# Finding the strain along [010] under uniaxial stress that gives TiSi (Pnma) the transverse strain I want

The aim is to locate the strain along [010] under uniaxial stress for which the transverse strain of TiSi (Pnma) comes to 0.25 % within 0.05 %, using r2SCAN in VASP. We can run the calculation at -1.6, -0.8, +0.8 and +1.6 % and at no other setting.

A first calculation at +1.6 % comes out at -0.44 %. The value so far is too low, and since a crystal that is stretched in one direction usually shrinks across it, the next setting to try is -0.8 %, which gives 0.23 %. This is close enough to the target of 0.25 %, and the search ends after two runs.